## Reaching a target lattice parameter c in GaS (R-3m) by adjusting the share of Ga replaced by Al

The target is a lattice parameter c of 23.234 Å for GaS (R-3m), with a tolerance of 0.003 Å. Runs with rVV10 in the unnamed code are made at different values of the share of Ga replaced by Al until it is met. Runs can be carried out at 0, 7.14, 12.5 and 25 %, and at no other setting.

Starting at 25 %, the calculation returns 23.274 Å.

The opening run, at an outermost setting, returned a value above the target. All remaining candidates lie on one side of it. The search continues with 7.14 %, which gives 23.236 Å.

The target of 23.234 Å is thus met within the tolerance. The search ends after two runs.